**Screening crystals of space group Pm for a specified minimum direct gap**

Which of 9 crystals of space group Pm has a minimum direct gap of 0.4 eV, within 0.1 eV? We calculate the minimum direct gap with PBEsol in Quantum ESPRESSO 7.5, one candidate at a time. The table below gives the known mean atomic mass of each candidate.

| candidate | mean atomic mass (u) |
|---|---|
| KNaH2O2 | 16 |
| Ga2Sb2As3P | 80 |
| RbNaH2O2 | 24 |
| Sc2GaBN4 | 28 |
| CsNaH2O2 | 32 |
| MgSc2In2CdO8 | 42 |
| MgZn2CdSe4 | 73 |
| MgHgSe2 | 96 |
| NaLiSc2Hf4O12 | 51 |

The choice of the next candidate follows a trend seen in earlier results for crystals of space group Pm: a higher mean atomic mass mostly comes with a smaller minimum direct gap.

We take CsNaH2O2 first and obtain a minimum direct gap of 2.6 eV.

We are above the target and move to Ga2Sb2As3P, whose mean atomic mass of 80 u is higher. This gives 0.8 eV.

A straight line through the last two results puts the target at a mean atomic mass of about 91 u. Among the remaining candidates, MgHgSe2 comes nearest (96 u), and it gives 0.4 eV.

The crystal therefore satisfies the condition, and the search stops here.